Which of 10 crystals that contain oxygen has a volume per atom of 10.15 Å³, within 0.20 Å³? The volume per atom is calculated with PET-OMat-S in UPET, one candidate at a time.

Before the search begins, the mean atomic mass is already available for every candidate, as shown below.

```
candidate,mean atomic mass (u)
NaNbO3 (R-3),32.78
MgCO3 (R-3c),16.86
Y2MnFeO6 (P-6m2),38.46
LuScMn4O8 (C2/m),40.55
MgMnO2 (P3m1),27.81
La2VCuO6 (P4/mmm),48.83
Mg2SiGeO6 (R3),24.53
GdB3O6 (C2/c),28.57
Hf2TiNbO8 (C2/m),52.15
InAu3O2 (Pmma),122.95
```

For crystals that contain oxygen, previous results suggest a simple guide: where the mean atomic mass is higher, the volume per atom is mostly larger as well. The candidates are picked with this in mind.

We begin with MgCO3. Its volume per atom comes out as 9.65 Å³.

Because this is too low, we try Mg2SiGeO6, which has a higher mean atomic mass (24.53 u), and obtain 9.57 Å³.

This is a step in the wrong direction. For Mg2SiGeO6 the mean atomic mass did not predict the result well, which shows that other factors matter too. The search goes on. Since the result lies below the target, we turn to a crystal with a higher mean atomic mass. This is GdB3O6, at 28.57 u, and it gives 10.12 Å³.

With this result the search is complete, and this is the crystal that was looked for.